Exercise: the biaxial strain in the (001) plane that gives Mg2ZnO3 (I4/mmm) a chosen minimum direct gap

The minimum direct gap of Mg2ZnO3 (I4/mmm) is to reach 3.21 eV, within 0.01 eV, by a suitable choice of biaxial strain in the (001) plane. Calculations with optB88-vdW in SIESTA find it. Runs are possible only at -1.6, -0.8, 0, +0.8 and +1.6 %.

Run 1, at 0 %, gives 3.27 eV. One run above the target fixes no direction, so a second is made at −1.6 %, giving 3.41 eV.

A straight line through the last two runs reaches the target at about +0.69 %. The nearest available setting is +0.8 %, which gives 3.21 eV. Close enough to 3.21 eV, within the tolerance. Done.

The complete sequence of runs is given in the table that follows.

| strain (%) | minimum direct gap (eV) |
|---|---|
| 0 | 3.27 |
| −1.6 | 3.41 |
| 0.8 | 3.21 |